Shear strain between [0001] and [1-100] as a means to set the effective hole mass of Si7SnC8 (R3m)

This section finds the shear strain between [0001] and [1-100] at which Si7SnC8 (R3m) has an effective hole mass of 1.38 mₑ, within 0.02 mₑ. The runs use GFN1-xTB in tblite. These calculations start from structures relaxed with PBEsol. Runs are available only at 0, +1.2, +2.4 and +3.6 %.

At 0 %, the first run gives 1.68 mₑ.

Too high a result at the end of the range leaves only one direction open. The first run gave such a result. The next run therefore uses +2.4 %. It yields 1.37 mₑ.

This is within the tolerance. The search ends here.